Matching a target band gap within crystals of 5 elements

Using r2SCAN+SOC in the unnamed plane-wave code, the band gap was computed candidate by candidate to find, among 10 crystals of 5 elements, one at 0.48 eV within 0.10 eV. Values of the mean nearest-neighbour distance from earlier calculations were available for all candidates and are given below.

| candidate | mean nearest-neighbour distance (Å) |
|---|---|
| ZnAg2SiSe2S2 (C2) | 2.3036 |
| Li2ZnSiSe2S2 (C2) | 2.2705 |
| Ta2V2Si4As3P (I4mm) | 2.5445 |
| WPb3BrClO5 (Cmcm) | 2.2431 |
| BeCu2SiSeS3 (Cm) | 2.1938 |
| ZnCuAgSnS4 (I-4) | 2.3596 |
| LiCuHgPbTe4 (I-4) | 2.6660 |
| Ti2V2Si4As3P (I4mm) | 2.5294 |
| ZnCu2SiSeS3 (Cm) | 2.2275 |
| ZnAu2SiSe2S2 (C2) | 2.2885 |

For crystals of 5 elements, earlier results indicated that the band gap was mostly smaller when the mean nearest-neighbour distance was larger. The choice of candidates followed this trend. For BeCu2SiSeS3, calculated first, the band gap came out as 1.59 eV. Since the value exceeded the target, the next candidate was chosen with a larger mean nearest-neighbour distance. The calculation for ZnAg2SiSe2S2 (2.3036 Å) yielded 1.23 eV. A linear estimate based on the last two results gave a mean nearest-neighbour distance of about 2.5323 Å. The candidate Ti2V2Si4As3P, with 2.5294 Å, was closest and resulted in 0.00 eV. To raise the result, we selected ZnCuAgSnS4, whose mean nearest-neighbour distance of 2.3596 Å was smaller, and obtained 0.52 eV. This crystal was therefore identified as the one sought, and the search ended after four runs.